Aim: find which of 13 crystals with the rock-salt structure has a minimum direct gap of 2.48 eV, within 0.20 eV. The minimum direct gap is calculated with PBEsol in PySCF, one candidate at a time. The candidates, with their known mean atomic mass:

```
candidate  mean atomic mass (u)
CsH                          67
AgCl                         72
LiF                          13
RbH                          43
SrTe                        108
SrO                          52
BaTe                        132
BaS                          85
LiCl                         21
BaSe                        108
PbSe                        143
KH                           20
MgO                          20
```

For crystals with the rock-salt structure, earlier results link mean atomic mass and minimum direct gap. A higher mean atomic mass mostly comes with a smaller minimum direct gap. The choice below follows this. Run 1 is for LiCl. It gives 6.26 eV. This is too high. The next choice is SrTe, whose mean atomic mass is higher, at 108 u. It gives 2.46 eV. It meets the target of 2.48 eV within the tolerance. The search stops after two runs.